Here we want to know what biaxial strain in the (001) plane brings the in-plane stress of Mo (bcc) to -8.25 GPa, within a tolerance of 0.80 GPa. Each step is a calculation with spline MEAM using LAMMPS 22 Jul 2025. You cannot pick any value you like here. Runs are possible at -1.6, -0.8, +0.8 and +1.6 %, and at no other settings.

Starting at +1.6 %, the result is 7.34 GPa. So far the value is too high. Since more stretching needs more tensile stress, the next setting should lie on the side this points to, so we try +0.8 %. It gives 3.72 GPa. Next, we draw a straight line through the last two points. It meets the target near -1.85 %, so we run at -1.6 %, the closest setting, and get -7.90 GPa. This result is close enough to the target of -8.25 GPa, and the search stops here after three runs.